For AlGa7As5P3 (Pm), the question was at which share of P replaced by Sb its formation energy would equal -0.36 eV/atom, to within 0.01 eV/atom. Runs with PBEsol in VASP 6.6.1 were made to answer it. Only the settings 0, 33.3, 66.7 and 100 % were available for the runs.

The first run, at 66.7 %, gave -0.26 eV/atom. Too high a value had been obtained, and with only one run the direction was unclear. At 0 %, the second run gave -0.36 eV/atom. At 0 % the result, -0.36 eV/atom, met the target, so no further runs were needed beyond these two runs.